The aim is to find the biaxial strain in the (010) plane at which Ni3Ag3Sn2 (Pmm2) attains an in-plane stress of 1.59 GPa (tolerance 0.20 GPa). Calculations with PBEsol in VASP 6.6.1 are used to answer this. The admissible settings are limited to -1, -0.5, +0.5 and +1 %.

The run at −1 % returns −1.49 GPa.

At this stage the result is too low. It is known that more stretching needs more tensile stress. The search therefore moves to +0.5 %, where the value is 0.80 GPa.

From the last two runs, a linear estimate puts the target at approximately +1.02 %. The nearest setting that can be used is +1 %, which gives 1.62 GPa.

The target is thereby reached within the tolerance, which ends the search after a total of three runs.